Among 11 crystals of space group C2/m, we search for one with a band gap of 4.35 eV, within 0.20 eV, calculating each candidate in turn with rev-vdW-DF2 in CP2K. The structures come from an earlier relaxation with PBE. The search can draw on the mean atomic mass, known for all candidates and listed below.

<table>
<tr><th>candidate</th><th>mean atomic mass (u)</th></tr>
<tr><td>K2AgF4</td><td>37.44</td></tr>
<tr><td>Sc2Si2O7</td><td>23.46</td></tr>
<tr><td>CaYAgGe</td><td>77.37</td></tr>
<tr><td>HfGe3O8</td><td>43.70</td></tr>
<tr><td>Al2O3</td><td>20.39</td></tr>
<tr><td>Sc2GaInCd2O8</td><td>44.80</td></tr>
<tr><td>LiPS3</td><td>26.82</td></tr>
<tr><td>NaPS3</td><td>30.03</td></tr>
<tr><td>Ga2In3Te3Se2</td><td>102.46</td></tr>
<tr><td>YSc5N6</td><td>33.14</td></tr>
<tr><td>KPS3</td><td>33.25</td></tr>
</table>

For crystals of space group C2/m, earlier results link the two properties in opposite directions: where the mean atomic mass is higher, the band gap is mostly smaller. That pattern steers the search. For KPS3, the first candidate, the calculation returns 1.78 eV. That is too low, so we pick a crystal with a lower mean atomic mass: Al2O3, with 20.39 u. It gives 4.43 eV. With that, the search finds its crystal and ends.